# Locating a crystal with a given bulk modulus among crystals of space group P-3m1

Which of 10 crystals of space group P-3m1 has a bulk modulus of 47.31 GPa, to within 3.00 GPa? The bulk modulus is calculated for one candidate at a time, with PBEsol in VASP.

Earlier calculations have already provided the volume per atom for all the candidates, which are listed here.

\begin{tabular}{lr}
\hline
candidate & volume per atom (Å³) \\
\hline
YbAl2Sb2 & 24.86 \\
Sr2CaSe3 & 28.33 \\
LiMg2 & 21.65 \\
Cs3As2Cl9 & 29.62 \\
Mg2ZnAu3 & 16.53 \\
Sc2O3 & 10.87 \\
Li2CdAg3 & 16.22 \\
Al2InF9 & 13.59 \\
BaZrP2O8 & 15.07 \\
SrMg2Bi2 & 31.35 \\
\hline
\end{tabular}

For crystals of space group P-3m1, previous calculations suggest that as the volume per atom rises, the bulk modulus tends to fall. We choose the next candidate on that basis.

Our first candidate, Sc2O3, gives 182.00 GPa.

The result is above the target, so we move to a crystal with a larger volume per atom. We choose SrMg2Bi2 (31.35 Å³), which gives 36.46 GPa.

From a straight line through the two most recent results, we need a volume per atom of about 29.82 Å³. Cs3As2Cl9, with 29.62 Å³, is the closest of the remaining candidates and gives 13.67 GPa.

The result for Cs3As2Cl9 moved away from the target, against the rule of thumb, so the volume per atom is not all that matters. The search continues. To bring the value up, we pick a crystal with a smaller volume per atom: YbAl2Sb2, at 24.86 Å³. This gives 52.87 GPa.

To bring the value down, we pick a crystal with a larger volume per atom: Sr2CaSe3, at 28.33 Å³. This gives 47.36 GPa.

That matches the target of 47.31 GPa within the tolerance, and the search is complete after five runs.